The target is a band gap of 1.234 eV for NaBiS2 (I4_1/amd), with a tolerance of 0.004 eV. The setting varied is biaxial strain in the (001) plane, and each point is calculated with HSE06@PBE in GPAW 26.7.0. Structure relaxation had been done beforehand with PBEsol. Calculations are available only at 0, +1, +2 and +3 %.

Starting from 0 % gives 1.166 eV. Too low a value from the first run, made at the outermost setting, leaves one side to search. Running +2 % next yields 1.224 eV. The last step went the right way but not far enough. Going further, to +3 %, gives 1.246 eV. No setting meets the target. Adjacent settings +2 % and +3 % give results on either side of 1.234 eV, neither within the tolerance. With 1.224 eV, +2 % is the closer of the two. A linear estimate between them places the target at about +2.5 %.